The aim is to find the biaxial strain in the (010) plane at which BN (Fmm2) has a mean nearest-neighbour distance of 1.4631 Å to within 0.0030 Å. Each run is an LDA calculation in SIESTA. No settings other than -2.4, -1.2, 0, +1.2 and +2.4 % can be run.

We start at 0 % and obtain 1.4456 Å. The search moves to +2.4 %, because the value is too low and stretching a crystal usually moves its atoms apart. The result there is 1.4804 Å. A linear estimate from the last two points gives about +1.2 %. The closest setting available, +1.2 %, gives 1.4630 Å. That matches the target of 1.4631 Å within the tolerance, and the search stops here.

The runs, in the order in which they were made:

| strain (%) | mean nearest-neighbour distance (Å) |
|---|---|
| 0 | 1.4456 |
| 2.4 | 1.4804 |
| 1.2 | 1.4630 |